At which strain along [001] under uniaxial stress does the volume per atom of Pt3Se4S2 (Cm) come to 18.36 Å³, within 0.01 Å³? Calculations with LDA, carried out in GPAW, are used to answer this. Only the settings -1, 0, +1 and +2 % are available for the runs.

At 0 %, the first calculation yields 18.28 Å³.
With the value too low, the choice of the next setting follows from physics: stretching a crystal usually gives it more volume. The run at +2 % gives 18.46 Å³.
Taking the last two runs and assuming a straight line, the target is expected near +0.9 %. The nearest possible setting is +1 %, and it gives 18.36 Å³.
This is within the tolerance, and the search ends here.